We determine, with optB88-vdW in Quantum ESPRESSO, the pressure at which SrCaPI (Pmm2) attains a density of 2.984 g/cm³ to within 0.020 g/cm³. Calculations are available only at 0, 1.5, 3 and 4.5 GPa.

A first calculation at 0 GPa yields 2.818 g/cm³.

The value is too low. Since pressure raises the density, the next setting is 1.5 GPa, which gives 2.983 g/cm³.

With this result within tolerance, the search for 2.984 g/cm³ ends.